Calculations in GPAW 26.7.0 with PBEsol give the density of one candidate at a time. The search covers 12 crystals of space group C222 that contain aluminium. The target is 4.927 g/cm³, within 0.200 g/cm³.

The table lists the known mean atomic mass of each candidate:

```
candidate     mean atomic mass (u)
Al4Pt2W3                     116.6
Al8Cu2AgAu                    54.0
Ti2TaAl6                      48.7
Ta3Al4Ni2                     85.4
Sc2NbVAl4Sb4                  69.1
TiAl8Pt3                      70.7
TiAl8Au3                      71.2
Al2B4PN5                      16.5
Al2InAs3                      65.6
Ti3Al4Ni2                     41.0
AlPd2Ge                       78.1
AlIn2As3                      80.2
```

Among crystals of space group C222 that contain aluminium, a higher mean atomic mass mostly goes with a higher density. Earlier results show this. We use it to pick the next candidate.

For TiAl8Au3, the first candidate, the calculation gives 6.764 g/cm³. That is too high. So a crystal with a lower mean atomic mass comes next: Al8Cu2AgAu, whose mean atomic mass is 54.0 u. It gives 5.602 g/cm³. Linear estimate: mean atomic mass near 44.0 u. Of the remaining crystals, Ti3Al4Ni2 is closest (41.0 u). The calculation gives 4.624 g/cm³. A straight line through the last two results puts the target at a mean atomic mass of about 45.0 u. Of those left, Ti2TaAl6 comes nearest, at 48.7 u. It gives 4.900 g/cm³. This is close enough to 4.927 g/cm³. The answer is Ti2TaAl6, with 4.900 g/cm³, after four runs.